## Searching crystals of space group P1 for a given Young's modulus

Out of 13 crystals of space group P1, we want the one with a Young's modulus of 47.51 GPa, within 2.00 GPa. Candidates are calculated in turn with Stillinger-Weber, using LAMMPS 22 Jul 2025.

Here is the volume per atom of each candidate, as found in earlier calculations.

```
candidate       volume per atom (Å³)
Zn2CdHg3Te6                     31.9
Zn10Te3SeS6                     22.8
Zn3CdHg2S6                      22.3
Zn3Cd2HgS6                      22.3
ZnCd8Hg3Se10S2                  26.9
Cd12TeSeS10                     25.8
Zn4Cd6Te3SeS6                   25.4
Hg4TeSeS2                       27.8
Zn10TeSe3S6                     21.7
ZnCdHgTe3                       31.9
Zn3Cd8HgSe10S2                  25.9
Zn2HgTe3                        28.4
Cd5Hg3Te6SeS                    31.8
```

We can use what is known for crystals of space group P1. In earlier results, those with a larger volume per atom mostly had a lower Young's modulus, so that is how we pick.

The first calculation, for Zn4Cd6Te3SeS6, gives a Young's modulus of 81.69 GPa. Too high, which points to a larger volume per atom. Zn2CdHg3Te6, at 31.9 Å³, gives 45.52 GPa. So this crystal is the one we were looking for.